The aim is to find the pressure at which the density of BaSi2 (P-3m1) reaches 4.42 g/cm³, within 0.01 g/cm³. This is determined by a series of PBEsol calculations in VASP. Within this study, a crystal can be evaluated at 0, 1, 2 and 4 GPa only.

A first calculation is made at 0 GPa and returns 4.35 g/cm³. So far the value is too low. It is known that pressure raises the density. The search therefore moves to 1 GPa, and the result is 4.42 g/cm³. This agrees with the target of 4.42 g/cm³ within the tolerance, and the search ends after two runs.